## Looking through crystals that contain hafnium for the right minimum direct gap

Target: a minimum direct gap of 1.50 eV, within 0.08 eV, among 14 crystals that contain hafnium. Each candidate is calculated separately with PBE+D3(BJ) in VASP.

Earlier calculations give the mean nearest-neighbour distance of every candidate, listed below.

| candidate | structure | mean nearest-neighbour distance (Å) |
|---|---|---|
| HfSn4S10 | P-3m1 | 2.57 |
| HfTiAs2Br2 | Pm | 2.59 |
| HfCl2F2 | Cmmm | 2.18 |
| ZrHfS6 | Pm | 2.33 |
| HfBr2F2 | Cmmm | 2.24 |
| ZrHfSnSe6 | P3m1 | 2.69 |
| ZrHfSe2S2 | P2/m | 2.58 |
| ZrHf3Se2S6 | Pm | 2.56 |
| Zr2Hf2SnS10 | P-3m1 | 2.55 |
| ZrHfSe2S2 | Cm | 2.58 |
| HfSnS4 | P-3m1 | 2.56 |
| HfSn4Se2S8 | P3m1 | 2.59 |
| Hf5Se2S8 | P-3m1 | 2.55 |
| HfSeS | Pm | 2.58 |

Earlier results for crystals that contain hafnium show that those with a larger mean nearest-neighbour distance mostly have a smaller minimum direct gap. That guides which candidate to try.

HfCl2F2 goes first and comes out at 3.26 eV.

Too high. Going to a larger mean nearest-neighbour distance, I picked Zr2Hf2SnS10 (2.55 Å), which gives 1.48 eV.

That matches the target of 1.50 eV, and the search is done after two runs.